This section searches 14 crystals of space group P3m1 for a mean nearest-neighbour distance of 2.604 Å, with a tolerance of 0.020 Å. The mean nearest-neighbour distance is calculated for each candidate in turn, with PBEsol in CP2K. The candidates and their known mean atomic mass are as follows:

```
candidate,mean atomic mass (u)
CdGeSbN,80
BaGaSnH,82
CoAuSn2,123
SrZrCO,52
La5ScO9,59
AuSbTe2,143
MgZn3S4,44
Ge5PbC2,74
Hg3Te2S,148
ZnSnN2,53
Al5BSb6,73
AlBAs2,47
Ba3SrTaNbO9,61
In3NiPd,102
```

The choice is guided by a trend seen in earlier results for crystals of space group P3m1: those with a higher mean atomic mass mostly show a larger mean nearest-neighbour distance.

The calculation for SrZrCO, the first candidate, gives 2.159 Å. To bring the value up, a crystal with a higher mean atomic mass is chosen: CoAuSn2, at 123 u. It gives 2.605 Å. With this result the target is met, and the search among the crystals is complete.